For NiAg4PdSn2 (Pm), the biaxial strain in the (001) plane is sought at which the in-plane stress equals -2.3 GPa to within 0.3 GPa. Each run uses PBEsol in SIESTA 5.4.2. The available settings are limited to -2, -1, +1 and +2 %.

The search begins at -1 %, with a result of -1.4 GPa. The value so far is too high. Since more stretching needs more tensile stress, the next setting is -2 %, which gives -2.8 GPa. Between the adjacent settings -2 % and -1 % the result crosses -2.3 GPa, but neither run is within the tolerance. Of the two, -2 % comes closest with -2.8 GPa. Interpolating linearly, the target would be reached near -1.6 %.